## The biaxial strain in the (001) plane at which In4As2PN (Cm) reaches a target volume per atom

The task is to set the biaxial strain in the (001) plane so that the volume per atom of In4As2PN (Cm) is 24.12 Å³, give or take 0.02 Å³. We use PBEsol calculations in Quantum ESPRESSO. Only the following settings are possible for the runs: 0, +0.8, +1.6 and +2.4 %.

The first result, at 0 %, is 23.79 Å³. The value so far is too low. We know that stretching a crystal usually gives it more volume. So the next run used +1.6 %. It gave 24.12 Å³. This result is within the tolerance. The search took two runs in total.